### Tuning the electron affinity of Mo2SeS3 (single layer) through the strain along a shortest lattice vector under uniaxial stress

To find the strain along a shortest lattice vector under uniaxial stress at which Mo2SeS3 (single layer) attains an electron affinity of 4.06 eV, within 0.01 eV, we performed a series of PBEsol calculations with VASP. Since runs are possible only at -1.6, -0.8, 0, +0.8 and +1.6 %, the answer is restricted to these values.

The first calculation, at 0 %, gives 4.01 eV.

With the value below the target and only one run available, we probed the dependence with a calculation at −1.6 %, which gives 3.94 eV.

From a linear estimate through the previous two runs, the target should lie at about +1.14 %. The closest setting that can be used is +0.8 %, and it gives 4.06 eV.

The result is thus within the tolerance, and the search concluded after three runs in total.